The task is to find, among 12 crystals that contain molybdenum, a crystal whose density of states near the Fermi level is 1.04 states/eV per atom, allowing a deviation of 0.03 states/eV per atom. We calculate the candidates one after another with LDA in FLEUR. It should be mentioned that the crystal structures were taken from an earlier relaxation with PBEsol. The following table lists the known mean atomic mass of each crystal.

| candidate | structure | mean atomic mass (u) |
|---|---|---|
| Co3Mo | Cu3Au type | 68.2 |
| WMoN2 | Pmm2 | 77.0 |
| TiNbRhMo | F-43m | 84.9 |
| W2MoSi4Ge2 | Fmm2 | 80.1 |
| WMo3 | Cmmm | 117.9 |
| MoTeO4 | Cmmm | 47.9 |
| AlNi2Mo | Heusler | 60.1 |
| TiMoN | P3m1 | 52.6 |
| CrMoB8 | C2/m | 23.4 |
| IrMo3 | Pmm2 | 120.0 |
| BaSrMo2O6 | Fm-3m | 51.3 |
| AlMo3 | Pm-3n | 78.7 |

To choose among the candidates, we can draw on earlier results for crystals that contain molybdenum. In these, crystals with a higher mean atomic mass mostly have a higher density of states near the Fermi level.

1. We begin with WMo3. Its density of states near the Fermi level comes out as 0.61 states/eV per atom.
2. This is too low, so we next choose a crystal with a higher mean atomic mass: IrMo3, whose mean atomic mass is 120.0 u. It gives 1.03 states/eV per atom.

This is the crystal we were looking for, and the search ends here after two runs.